# On the share of S replaced by Se required for a given density of ZnS (rock salt)

The question considered here is which share of S replaced by Se gives ZnS (rock salt) a density of 6.040 g/cm³, to within 0.070 g/cm³. It is answered with MACE-MPA-0 calculations carried out in MACE 0.3.16. The set of settings at which calculations were possible is limited to 0, 16.7, 50, 83.3 and 100 %.

The first calculation, at 16.7 %, gives 5.146 g/cm³. The result falls short of the target, but one run alone does not show which way to move. A second run at 0 % gives 4.901 g/cm³. On a linear estimate from the last two points, the target should be reached at roughly 78 %. At 83.3 %, the nearest setting available, the calculation gives 6.032 g/cm³. This lies within the tolerance around the target of 6.040 g/cm³, and the search ends after three runs.